Target: a change in volume per atom of -5.411 % for ZnS (zinc blende), within 0.300 %. The setting to vary is the pressure. All runs use PBEsol in VASP. The search is limited to 2.5, 5, 7.5 and 10 GPa. Runs cannot be made at any other setting.

First run: at 7.5 GPa, the value is -7.633 %.
The result lies below the target. A second setting is needed to see the trend. At 5 GPa, the value is -5.414 %.
This is within the tolerance. The search ends.